The question was what share of In replaced by Ga brings the lattice parameter a of InS (single layer) to 3.6588 Å, give or take 0.0100 Å. I searched for the answer with LDA in CP2K. The settings available to me are 0, 33.3, 50, 83.3 and 100 %, and nothing in between.

The first calculation was at 100 %. It came out at 3.5354 Å.
The value from my first run was too low, and that run had used the last setting available in that direction. That left one side only, so I tried 50 % and got 3.6641 Å.
That falls within the tolerance, so I did not need further runs. It took two runs in all.